Which of 11 films that contain aluminium has a minimum direct gap of 1.984 eV within 0.050 eV? To answer this, candidates were calculated one after another using r2SCAN as implemented in VASP 6.6.1.

For reference, the values of mean nearest-neighbour distance obtained in earlier calculations are summarised below for all candidates.

```
candidate          crystal structure    film  mean nearest-neighbour distance (Å)
Al4GaAsP4(010)                    Cm   7.8 Å                               2.3380
AlGa2In2P5(11-20)                R3m   7.9 Å                               2.3878
Al2In3As3P2(010)                  Cm   8.3 Å                               2.4326
AlGa3InP5(11-20)                 R3m   3.9 Å                               2.3031
Al3As2P(100)                   I-4m2   8.0 Å                               2.3832
AlTlAsP(11-20)                  P3m1   6.2 Å                               2.4403
Al2GaInSb4(010)                   Cm  11.0 Å                               2.6753
AlInAsP(100)                  Pmn2_1   4.1 Å                               2.3773
Sc3Al2N5(100)                   C2/m   8.8 Å                               2.0006
Al2PN(11-20)                    P3m1   6.9 Å                               1.9551
AlIn2Sb3(010)                   Imm2  13.6 Å                               2.7353
```

Previous results for films that contain aluminium show a general tendency for the minimum direct gap to be smaller when the mean nearest-neighbour distance is larger, and candidates were chosen with this in mind.

The calculation for Al2In3As3P2(010), the first candidate, gives 1.825 eV. Since the result is too low, a candidate with a smaller mean nearest-neighbour distance was selected, namely AlInAsP(100) (2.3773 Å), which gives 2.206 eV. A linear estimate from the two most recent results places the target near a mean nearest-neighbour distance of 2.4095 Å. The nearest remaining candidate is AlGa2In2P5(11-20), with 2.3878 Å, which yields 1.913 eV. As the result falls short of the target, we turned to Al3As2P(100), whose mean nearest-neighbour distance is smaller (2.3832 Å). The calculated value is 1.993 eV. This crystal meets the requirement, and no further candidates were examined.